The biaxial strain in the (100) plane at which the density of Sn (I4_1/amd) equals 6.88 g/cm³, to within 0.01 g/cm³, is found by calculations in MACE with MACE-MPA-0. Only the following settings are available for calculation: -0.8, 0, +0.8 and +1.6 %.

A first calculation at 0 % returns 6.93 g/cm³. With the value too high, the next setting is chosen on the side indicated by physics: stretching a crystal usually lowers its density. This gives +0.8 %, with the result 6.88 g/cm³. This meets the target 6.88 g/cm³ within the tolerance. The search ends, having taken two runs.